This entry records a search among 9 crystals of three elements for one with a refractive index of 1.67, within 0.02. Candidates are calculated one after another with PW91, using VASP. These calculations start from structures that had already been relaxed with PBEsol. For reference, the table below lists the minimum direct gap of every candidate from previous calculations.

| candidate | structure | minimum direct gap (eV) |
|---|---|---|
| SrCaF4 | R-3m | 7.308 |
| CdHF | half-Heusler | 2.349 |
| BaHF | half-Heusler | 3.888 |
| ZnHF | half-Heusler | 2.113 |
| ScAlN2 | R3m | 3.206 |
| SrHF | half-Heusler | 4.750 |
| ScAlO3 | R3c | 4.867 |
| CaPbF4 | R-3m | 4.942 |
| LiHS | Ama2 | 3.388 |

In earlier results for crystals of three elements, those with a larger minimum direct gap have mostly had a lower refractive index. This trend, which holds for crystals of three elements, is used to guide the choice.

First, ScAlO3 is calculated: 2.04. The value is above the target. The next candidate has a larger minimum direct gap: SrCaF4, at 7.308 eV, which gives 1.51. The value is below the target. The next candidate has a smaller minimum direct gap: CaPbF4, at 4.942 eV, which gives 1.68. This is the crystal that matches 1.67, so the search finishes here.